Adjusting the biaxial strain in the (001) plane to reach a target mean nearest-neighbour distance in ThLaW2B8 (Amm2)

The question was at which biaxial strain in the (001) plane the mean nearest-neighbour distance of ThLaW2B8 (Amm2) comes to 2.0578 Å, within 0.0008 Å. I answered it by calculations with SevenNet-0 in SevenNet 0.13.0. Runs are possible only at the following settings: -1.5, -0.75, 0, +0.75 and +1.5 %.

At 0 %, the first calculation gave 2.0623 Å. It is known that stretching a crystal usually moves its atoms apart. As the value was too high, the next run used -0.75 %, and the result was 2.0602 Å. The last two runs, joined by a straight line, suggest about -1.61 %. At -1.5 %, the nearest setting available, the result was 2.0562 Å. The target of 2.0578 Å falls between the results for the neighbouring settings -1.5 % and -0.75 %. Since neither result is within the tolerance, no setting qualifies. The best available is -1.5 %, with 2.0562 Å, and a linear estimate between the two results gives about -1.20 %.

All runs referred to so far appear in the table below, in the sequence in which they were performed.

\begin{tabular}{lr}
\hline
strain (\%) & mean nearest-neighbour distance (Å) \\
\hline
0 & 2.0623 \\
-0.75 & 2.0602 \\
-1.5 & 2.0562 \\
\hline
\end{tabular}